**Films that contain germanium screened for a target work function**

This entry records the search for a crystal, among 11 films that contain germanium, with a work function of 4.617 eV, within 0.070 eV. The work function is calculated with PBEsol in Quantum ESPRESSO, one candidate at a time. The mean nearest-neighbour distance of each candidate is known from earlier calculations and is listed below.

| candidate | crystal structure | film | mean nearest-neighbour distance (Å) |
|---|---|---|---|
| RuGe2(111) | fluorite | 10.2 Å | 2.5039 |
| MoSiGe(100) | I4mm | 11.4 Å | 2.5858 |
| YCo2Ge2(100) | I4/mmm | 5.9 Å | 2.4014 |
| MnCoGe(11-20) | P6_3/mmc | 6.0 Å | 2.4046 |
| TiGe2(100) | Fddd | 5.0 Å | 2.5068 |
| GeC(001) | rock salt | 10.9 Å | 2.1352 |
| GeO2(001) | I4_1/amd | 4.6 Å | 1.9081 |
| VGeO4(100) | Cmmm | 6.3 Å | 1.8088 |
| Pt2SiGe(010) | Pmc2_1 | 18.0 Å | 2.4151 |
| CrAl2FeGe2(001) | P-4m2 | 5.7 Å | 2.5619 |
| TaGe2(0001) | P6_222 | 6.7 Å | 2.6431 |

Earlier results for films that contain germanium show that those with a larger mean nearest-neighbour distance mostly have a smaller work function. This trend guides the choice of the next candidate.

The first candidate is Pt2SiGe(010), whose work function comes out as 4.713 eV.

That is too high, so the next candidate has a larger mean nearest-neighbour distance: RuGe2(111), at 2.5039 Å. It gives 4.550 eV.

This crystal therefore meets the target of 4.617 eV within the tolerance and is the one sought.